For MgZn2HgSe4 (Pmm2), the biaxial strain in the (001) plane was varied to bring the strain normal to the plane to 1.298 %, within 0.100 %. Each run was a MACE-MPA-0 calculation in MACE. Because runs were possible at -1, -0.5, +0.5 and +1 % only, the search was restricted to this set of settings.

The search began at -0.5 %, with a result of 0.623 %.
At this point the value was too low. From physics, a crystal that is stretched in a plane usually gets thinner across it. Following this, -1 % was run next and gave 1.243 %.
As this was close enough to 1.298 %, the search was finished.